Finding a target Young's modulus among crystals that contain oxygen

The task is to find, among 11 crystals that contain oxygen, a crystal whose Young's modulus is 46.7 GPa within 7.0 GPa. I run PBEsol in the unnamed plane-wave code for one candidate after another. Before starting, I list the volume per atom of the candidates, which earlier calculations have already provided.

```
candidate,structure,volume per atom (Å³)
Sr2HfGeO6,Fm-3m,12.3
TaCrO4,Pmn2_1,11.8
HfGeO4,Pmn2_1,10.9
AlGaIn2Cd2O8,R3m,12.5
YGaO3,P6_3cm,12.2
Th2SbIO2,P4mm,21.4
Ga2GeO5,C2/c,11.1
Ba8Bi4H2O,I4/mmm,33.9
LuCuO2,R-3m,14.3
La2CoO4,I4/mmm,12.8
YScGa2O6,R3,11.2
```

Among crystals that contain oxygen, earlier results show that a larger volume per atom mostly comes with a lower Young's modulus. So I use the volume per atom to decide which candidate to try.

1. I start with TaCrO4. The calculation gives 140.1 GPa.
2. I need a lower value, so I go to a crystal with a larger volume per atom. For Th2SbIO2, with 21.4 Å³, I get 132.8 GPa.
3. This is too high, so I take a crystal with a larger volume per atom next: Ba8Bi4H2O, whose volume per atom is 33.9 Å³. It gives 51.0 GPa.

That fits 46.7 GPa within the tolerance, and the search ends after three runs.